# Which biaxial strain in the (0001) plane gives SnBi4Te7 (P-3m1) the minimum direct gap we want?

At which biaxial strain in the (0001) plane does the minimum direct gap of SnBi4Te7 (P-3m1) reach 0.19 eV, within 0.01 eV? I answer this with rev-vdW-DF2 calculations in VASP 6.6.1. You can choose among 0, +1.2, +2.4 and +3.6 %, since these are the settings at which runs can be done.

I start at 0 % and get 0.31 eV. Because the first setting was already the last one available in its direction, a value that is too high leaves me with one side to search. I pick +1.2 % and obtain 0.25 eV. According to a linear estimate from the last two runs, about +2.4 % should hit the target. The nearest available choice is +2.4 %. It yields 0.20 eV. That is close enough to 0.19 eV, and the search ends.

The following table gathers the runs described above, listed in the order I ran them.

| strain (%) | minimum direct gap (eV) |
|---|---|
| 0 | 0.31 |
| 1.2 | 0.25 |
| 2.4 | 0.20 |